For H3C4S2NO (P-1), the aim is an effective electron mass of 1.08 mₑ within 0.01 mₑ, reached by varying the pressure. The runs use r2SCAN+rVV10 in VASP 6.6.1. The calculations start from structures that had already been relaxed with HSE06+D3. Runs can be carried out at 0, 0.5, 1 and 1.5 GPa, and at no other setting.

A first calculation at 0.5 GPa yields 0.98 mₑ. The value is below the target, but one result cannot show how the setting should change. A second run at 0 GPa gives 1.08 mₑ. This value lies within the tolerance of the target, so the search stops here.